The task is to find the share of C replaced by B at which the distance to the site's neighbours of ScTaC2 (Pmmn) reaches 2.2844 Å, to within 0.0020 Å. Calculations with PET-MAD-S 1.6 in UPET 0.3.1 are used to answer it. Only the settings 0, 6.25, 12.5 and 25 % are available for calculation.

The first run, at 12.5 %, gives 2.3218 Å. This is too high, and a single run does not show which way to go, so a second run was made at 6.25 %. It gives 2.3141 Å. Moving the right way, but not far enough: the search continued to 0 %, giving 2.2834 Å. That is close enough to the target, and the search stops at this point. An interpolation between the results places an exact 2.2844 Å at about 0.20 %.

A complete record of the runs, in order of execution, is given in the table below.

| share replaced (%) | mean distance to neighbours (Å) |
|---|---|
| 12.5 | 2.3218 |
| 6.25 | 2.3141 |
| 0 | 2.2834 |